### Searching among crystals of the CsCl type for a chosen elastic constant C12

This study searches among 9 crystals of the CsCl type for one with an elastic constant C12 of 71 GPa, to within 5 GPa, calculating candidates one by one with r2SCAN in GPAW. Earlier calculations provide the volume per atom for every candidate. These values are collected in the following table.

| candidate | volume per atom (Å³) |
|---|---|
| TiRu | 14.480 |
| TiZn | 15.234 |
| ScCu | 17.024 |
| CuPd | 13.352 |
| LiHg | 18.210 |
| MgAu | 17.614 |
| RbAu | 34.469 |
| NaCd | 25.509 |
| ZnRh | 13.494 |

The search is guided by a trend seen in earlier results for crystals of the CsCl type, where a larger volume per atom mostly comes with a lower elastic constant C12. We begin with NaCd, for which the calculation gives 21 GPa. Since the last result is too low, LiHg is chosen next for its smaller volume per atom of 18.210 Å³. The calculation gives 30 GPa. To raise the value toward the target, we move to a smaller volume per atom with ZnRh, whose volume per atom is 13.494 Å³. Its result is 155 GPa. A straight line through the last two results puts the target at a volume per atom of about 16.663 Å³. Of the crystals left, ScCu comes nearest (17.024 Å³), and it gives 72 GPa. The result falls within the tolerance, so this crystal is the one sought, found after four runs.